The search described below seeks the strain along [100] under uniaxial stress at which RbTiCuN2 (P-4m2) has a volume per atom of 16.974 Å³, within 0.020 Å³, with every run done with r2SCAN in VASP. Runs are available at -3, -1.5, 0, +1.5 and +3 % and at no other settings, which means the setting in question can only be one of these.

At 0 %, the first value obtained is 16.732 Å³. It is known that stretching a crystal usually gives it more volume. With the current value too low, this pointed the search toward +1.5 %, and the run there gave 16.849 Å³. Drawing a straight line through the two most recent points puts the target at roughly +3.1 %, and the run at +3 %, the nearest available setting, yields 16.974 Å³. That is close enough to 16.974 Å³ to fall within the tolerance, and no further runs were needed.